The aim was a Fermi velocity of 6.602 ×10⁵ m/s for NaTl (Fd-3m), within 0.020 ×10⁵ m/s, by varying the biaxial strain in the (110) plane. Calculations used PBEsol in FLEUR. We took the structures from earlier relaxations with PBE. Only 0, +1, +2 and +3 % are available as settings for the runs.

A first calculation at +2 % yields 6.380 ×10⁵ m/s. Since the result is too low, we tried +1 % to see the trend. It gives 6.490 ×10⁵ m/s. From a straight line through the last two results, the target lies at about 0.0 %. At 0 %, the closest setting, the value is 6.609 ×10⁵ m/s. This lies within the tolerance, which ends the search after three runs.